Using the unnamed code with HSE06, the maximum gap near the Fermi level is calculated for one of 11 arsenic-doped crystals after another, until one comes within 0.08 eV of 2.64 eV.

The change in volume per atom of each candidate comes from earlier calculations and is collected in the following table.

| candidate | crystal structure | defect | change in volume (%) |
|---|---|---|---|
| InN | wurtzite | As-doped, cell of 48 atoms | -0.42 |
| ZnGa2S4 | P-42m | As-doped, cell of 28 atoms | 1.56 |
| Mg2Zn2HgSe5 | I-4m2 | As-doped, cell of 50 atoms | 0.30 |
| TiFe4Si3 | P4/mmm | As-doped, cell of 32 atoms | 0.99 |
| Mg2GaCuSe4 | I-42m | As-doped, cell of 40 atoms | 0.24 |
| MgCd5S6 | P3m1 | As-doped, cell of 36 atoms | 0.67 |
| InGaZnO4 | R3m | As-doped, cell of 28 atoms | 1.13 |
| ZnCu2GeSe4 | I-42m | As-doped, cell of 32 atoms | -0.18 |
| BeO | P4_2/mnm | As-doped, cell of 32 atoms | 7.91 |
| ZnAl2O4 | spinel | As-doped, cell of 28 atoms | 3.44 |
| Ga4CdSb4Se | R3m | As-doped, cell of 40 atoms | -0.21 |

As a guide, earlier results show that arsenic-doped crystals with a larger change in volume per atom mostly have a larger maximum gap near the Fermi level.

First up is As-doped Mg2GaCuSe4, with a result of 1.11 eV. The value falls short, so the search turns to As-doped ZnAl2O4, whose change in volume per atom is larger at 3.44 %. Its result is 1.84 eV. A linear estimate based on the last two results gives a change in volume per atom of about 6.95 %. Since As-doped BeO is nearest among those left, at 7.91 %, it is calculated next and gives 3.35 eV. After three runs, the search ends without a match. The results so far and the rule that guided the search point to a change in volume per atom between 3.44 % and 7.91 %, but none of the untried candidates falls in that range. The closest result was that of As-doped BeO, at 3.35 eV.